The minimum direct gap of W2Te3Se (P3m1) depends on the strain along [11-20] under uniaxial stress. Which strain along [11-20] under uniaxial stress gives 0.80 eV, within 0.01 eV? rev-vdW-DF2 calculations in VASP 6.6.1 are used to find out. Runs are available only at -2.4, -1.2, 0, +1.2 and +2.4 %.

Run 1 at +1.2 % gives 0.83 eV.

The value is above the target. With one run the direction is not known, so the second run is at -1.2 %. Result: 0.94 eV.

A straight line through the two latest runs meets the target at about +1.9 %. At +2.4 %, the nearest setting, the run gives 0.79 eV.

That is close enough to 0.80 eV. Search done after three runs.